We calculate the density of 9 crystals of space group P4/mmm one by one with r2SCAN+D3(BJ)-ATM in the unnamed plane-wave code until one reaches 13.6 g/cm³ within 0.4 g/cm³.

We already know the mean atomic mass of all candidates, as the following table shows.

```
candidate	mean atomic mass (u)
K3Ta2NbS9	57.4
Mg2SeS	39.9
SrAgO2	56.9
K3Ta2NbSe9	85.5
MgNbPt2	126.8
Pt8SiGe3	150.6
Ba2NbAlO6	49.1
SrCaO2	39.9
K3Ta2NbO9	47.7
```

Earlier results for crystals of space group P4/mmm show that those with a higher mean atomic mass mostly have a higher density, and this guides the choice.

We start with Ba2NbAlO6, which gives 6.4 g/cm³.

The result is too low, so we move to a crystal with a higher mean atomic mass: MgNbPt2, with 126.8 u. It gives 13.4 g/cm³.

With this result the crystal matches 13.6 g/cm³, and the search stops after two runs.